I look for a Debye temperature of 434.07 K, within 10.00 K, among 15 crystals that contain calcium. Each candidate is calculated separately with PET-OMat-S in UPET. I already have the mean atomic mass for each candidate. It is listed here:

| candidate | mean atomic mass (u) |
|---|---|
| CaAs2C (R-3m) | 50.48 |
| Ca4I5Br3 (Cm) | 86.21 |
| CaMg2P2 (P-3m1) | 30.13 |
| CaFe4HgO8 (R3m) | 42.29 |
| CaBe2AsP (C2/m) | 32.80 |
| Ca2TiMnO6 (P4/mmm) | 27.90 |
| CaLiAlAs2 (Pmmm) | 44.77 |
| Ca2SnPCl3 (P4/mmm) | 48.03 |
| Ca6SnBiN2 (Fm-3m) | 59.62 |
| SrCaS2 (P4/mmm) | 47.95 |
| CaAgPt4 (Cmmm) | 154.71 |
| Ba2CaTeO6 (Fm-3m) | 53.83 |
| CaGa2Te4 (Cccm) | 98.56 |
| CaMnCo10 (P6/mmm) | 57.03 |
| Ca2SnPI3 (P4/mmm) | 87.22 |

Earlier results for crystals that contain calcium show that those with a higher mean atomic mass mostly have a lower Debye temperature. I use this to choose candidates. CaMnCo10 comes first. It gives 381.89 K. That is below the target. Next is SrCaS2, with a lower mean atomic mass of 47.95 u. Result: 375.69 K. Against expectation, SrCaS2 ends up further from the target. Other things besides the mean atomic mass matter. I carry on. With the result below the target, we turn to a lower mean atomic mass. The candidate CaBe2AsP has a mean atomic mass of 32.80 u and gives 503.60 K. Linear estimate: the target lies near a mean atomic mass of 41.04 u. The closest remaining candidate is CaFe4HgO8 (42.29 u), which gives 430.00 K. This crystal meets the target. Done after four runs.